For 10 films with (110) faces I look for an electron affinity of 4.1 eV, allowing 0.1 eV. The electron affinity is calculated in VASP with SCAN, one candidate after another. Before these calculations I relaxed the crystal structures with a different method, r2SCAN.

Earlier calculations give the following values of band gap for the candidates.

| candidate | crystal structure | film | band gap (eV) |
|---|---|---|---|
| SrCaOsH6(110) | F-43m | 10.4 Å | 2.28 |
| HgSe(110) | zinc blende | 4.3 Å | 1.25 |
| SrS(110) | rock salt | 12.7 Å | 2.56 |
| Si3Ge(110) | Pmma | 6.9 Å, H-capped | 2.11 |
| GaAs(110) | zinc blende | 4.0 Å | 1.76 |
| YN(110) | rock salt | 10.3 Å | 0.92 |
| SiC(110) | zinc blende | 7.7 Å, H-capped | 2.43 |
| AlSb(110) | zinc blende | 6.6 Å | 0.22 |
| TlI(110) | CsCl type | 14.9 Å | 2.06 |
| CdGeAs2(110) | I-42d | 8.6 Å | 0.74 |

The choice is guided by a trend seen earlier for films with (110) faces. Where the band gap is larger, the electron affinity is mostly smaller.

A first calculation, for SrS(110), gives an electron affinity of 1.7 eV. That is too low, so I turn to a crystal with a smaller band gap: YN(110), whose band gap is 0.92 eV. It gives 2.0 eV. To bring the value up I take AlSb(110), whose band gap of 0.22 eV is smaller. It yields 4.9 eV. The value exceeds the target. Next comes CdGeAs2(110), with a larger band gap of 0.74 eV, and it gives 4.4 eV. After four runs, I have not found a suitable crystal. The results and the search rule place the band gap of the wanted crystal between 0.74 eV and 0.92 eV, and no candidate left untried lies in that interval. The nearest value I obtained was 4.4 eV, for CdGeAs2(110).